Searching crystals of four elements for a chosen maximum zone-centre phonon frequency without LO shift

The search covers 12 crystals of four elements. Its aim is a maximum zone-centre phonon frequency without LO shift of 718.2 cm⁻¹, within 40.0 cm⁻¹. Each step is one calculation with PET-MAD-S 1.6 in UPET 0.3.1. The table below lists one value per candidate. That value is the mean nearest-neighbour distance, taken from earlier calculations.

| candidate | mean nearest-neighbour distance (Å) |
|---|---|
| CdHg3Te3S (Pmm2) | 2.7093 |
| CaGe3Se2S2 (P4/mmm) | 2.8127 |
| HfTiCN (Cm) | 2.1785 |
| BaIn2AgIr (I4mm) | 2.8801 |
| Zr2TaSiC4 (P3m1) | 2.0396 |
| Ga4SbAs2P (R3m) | 2.4437 |
| GaIn2As2P (Cm) | 2.4653 |
| MgCd5TeSe5 (Cm) | 2.6435 |
| ZrTi2VC4 (Pmmm) | 2.1547 |
| Pb2BrClF2 (P4mm) | 2.7391 |
| AlB3Sb2N2 (Cm) | 1.7686 |
| AlB6Sb3N4 (Cm) | 1.8246 |

This search draws on earlier results for crystals of four elements. In those, the maximum zone-centre phonon frequency without LO shift was mostly lower when the mean nearest-neighbour distance was larger. The next candidate is chosen accordingly. First, MgCd5TeSe5 is calculated. It gives 283.7 cm⁻¹. The target is higher. Hence HfTiCN is tried, whose mean nearest-neighbour distance is smaller at 2.1785 Å. Its value is 689.0 cm⁻¹. This crystal is the one that was looked for.